We determine the share of K replaced by Rb at which the density of K3Ta3B2O12 (P-62m) reaches 6.2 g/cm³, within 0.1 g/cm³, using PBEsol calculations in VASP. Calculations are available only at 0, 33.3, 66.7 and 100 %.

A first run at 66.7 % returns 6.0 g/cm³. The value is too low. One run cannot indicate the direction, so we add a second run at 100 %, which gives 6.3 g/cm³. With this, the search for 6.2 g/cm³ is complete after two runs.